**The isotopically pure lattice thermal conductivity at 300 K of HfO2 (Pca2_1) as a function of strain along [100] under uniaxial stress**

The question here: at what strain along [100] under uniaxial stress does the isotopically pure lattice thermal conductivity at 300 K of HfO2 (Pca2_1) reach 9.7 W/(m K), within 0.1 W/(m K)? We answer it with PET-OMAD-S calculations in UPET. Calculations can be done at -0.5, 0, +0.5 and +1 % and at no other settings.

A first run at 0 % comes out at 10.8 W/(m K). That is too high, and one run cannot tell us which way to go, so we try +1 % next. It gives 9.7 W/(m K). This lands close enough to 9.7 W/(m K), and we stop.